### Finding the share of Bi replaced by As that gives BaMg2Bi2 (P-3m1) the required Debye temperature

This search finds the share of Bi replaced by As that brings the Debye temperature of BaMg2Bi2 (P-3m1) to 259.0 K, with a tolerance of 6.0 K. All runs were done with PET-OMAD-S in UPET. For this question, the choice is limited to 0, 25, 50, 75 and 100 %, since those are the only settings at which runs are possible.

The first run, at 25 %, gives 204.6 K. The value is below the target. With only one point we cannot tell the direction, so we try 50 %, which gives 239.4 K. Drawing a straight line through the last two results, the target falls at about 64 %. The nearest setting we can use is 75 %. It gives 263.0 K. This falls inside the tolerance, so no further runs are needed. In total the search took three runs.